Tuning the volume per atom of VSiGe (F222) by biaxial strain in the (010) plane

Calculations with PBE, done in GPAW 26.7.0, are used to find the biaxial strain in the (010) plane at which the volume per atom of VSiGe (F222) comes to 14.264 Å³, within a tolerance of 0.030 Å³. For reference, the available settings are 0, +0.8, +1.6 and +2.4 %, and no others.

Starting at +0.8 %, the calculation gives 14.023 Å³.

A value that is too low calls for a change of setting, and stretching a crystal usually gives it more volume. The next choice is +2.4 %, with a result of 14.337 Å³.

Between +0.8 % and +2.4 % the value passes the target, so +1.6 % is tried next and gives 14.178 Å³.

The search stops here with no setting found. The target of 14.264 Å³ falls between the results for the neighbouring settings +1.6 % and +2.4 %, but both miss the tolerance. The closest result is 14.337 Å³, for +2.4 %. Between them, a straight line reaches the target at about +2.03 %.